The aim is to identify, among 10 crystals that contain scandium, a crystal whose effective hole mass is 0.431 mₑ within 0.050 mₑ. Calculations with PBE in CP2K 2026.2 are performed on one candidate at a time.

For each candidate the band gap is known from prior calculations, as set out below.

| candidate | structure | band gap (eV) |
|---|---|---|
| ScAgS2 | R3m | 1.246 |
| Y3Sc2InN6 | P2/m | 0.586 |
| ScAl2Ga3As6 | P3m1 | 0.705 |
| Sc2AlInN4 | C2/m | 1.594 |
| LaScAl2O6 | P-3m1 | 3.499 |
| ScAlGaN3 | Cmmm | 0.399 |
| SrLi3ScTe4 | P-43m | 1.867 |
| Sc2HfPbO6 | Pmn2_1 | 3.072 |
| Sc4Al2GaN7 | R3m | 0.695 |
| Ca2ScTaO6 | P4/mmm | 1.934 |

For crystals that contain scandium, the band gap and the effective hole mass have been found to rise together in most cases, which informs the selection of the next candidate.

1. The search begins with ScAlGaN3, for which the calculation gives 0.352 mₑ.
2. Since the value falls short of the target, the search turns to a crystal with a larger band gap, namely Sc4Al2GaN7 (0.695 eV). The result is 0.621 mₑ.
3. According to a straight line through the two most recent results, the target corresponds to a band gap of about 0.486 eV. The candidate closest to this value is Y3Sc2InN6, with 0.586 eV, and it produces 0.469 mₑ.

The value lies within the tolerance of the target, and the crystal sought has been identified after three runs.